# Matching the strain normal to the plane of VBO3 (R-3c) to a target through the biaxial strain in the (0001) plane

Using VASP and PBE, we sought the biaxial strain in the (0001) plane at which the strain normal to the plane of VBO3 (R-3c) comes to -1.026 %, with a tolerance of 0.100 %. We can run at -1, -0.5, +0.5 and +1 % and at no other setting.

First result: 1.056 %, at -1 %. So far the result is too high, and a crystal that is stretched in a plane usually gets thinner across it. The search therefore moves to -0.5 %, with 0.523 %.

A linear estimate from the last two runs puts the target at about +0.95 %, so we run the closest setting, +1 %, and get -1.021 %. That is within tolerance, so no further run is needed. The search took three runs.

The table lists every run above in order.

```
strain (%)  normal strain (%)
-1                      1.056
-0.5                    0.523
1                      -1.021
```